## Searching among point defects in crystals that contain oxygen for a chosen change in volume per atom

Among 11 point defects in crystals that contain oxygen, the aim is to find one with a change in volume per atom of 3.16 %, within 0.40 %. The change in volume per atom is calculated with B3LYP in the unnamed code, one candidate at a time. The distance to the site's neighbours of every candidate is known from earlier calculations. The following table collects these values.

| candidate | crystal structure | defect | mean distance to neighbours (Å) |
|---|---|---|---|
| Sr2GeO4 | Ama2 | Ba-doped, cell of 28 atoms | 2.57 |
| MgGeO3 | R-3 | Au-doped, cell of 40 atoms | 2.29 |
| SrTiO3 | I4/mcm | Se-doped, cell of 40 atoms | 2.37 |
| SrSc2O4 | Cmcm | Pb-doped, cell of 42 atoms | 2.35 |
| In2Ge2O7 | Fd-3m | Si-doped, cell of 44 atoms | 1.81 |
| Ca3SnO | Pm-3m | Ge-doped, cell of 40 atoms | 3.39 |
| SnO2 | Pa-3 | Ge-doped, cell of 48 atoms | 1.97 |
| Ca3SiO | Imma | 25% S | 2.68 |
| Al4Bi2O9 | Pbam | S-doped, cell of 30 atoms | 2.32 |
| GaInO3 | P6_3/mmc | 25% Al | 1.90 |
| TiO2 | Pnma | Hf-doped, cell of 24 atoms | 2.08 |

In point defects in crystals that contain oxygen, the change in volume per atom has mostly increased with the distance to the site's neighbours in earlier results. The search relies on this tendency when choosing candidates.

1. The search starts with Ca3SiO with 25% S, which gives 9.50 %.
2. Too high a value calls for a smaller distance to the site's neighbours. The candidate Ge-doped SnO2, with 1.97 Å, is calculated next and gives -1.42 %.
3. A straight line through the last two results puts the target at a distance to the site's neighbours of about 2.27 Å. Of the remaining candidates, Au-doped MgGeO3 comes nearest, with 2.29 Å. It gives 2.91 %.

This crystal is therefore the one sought, and the search ends.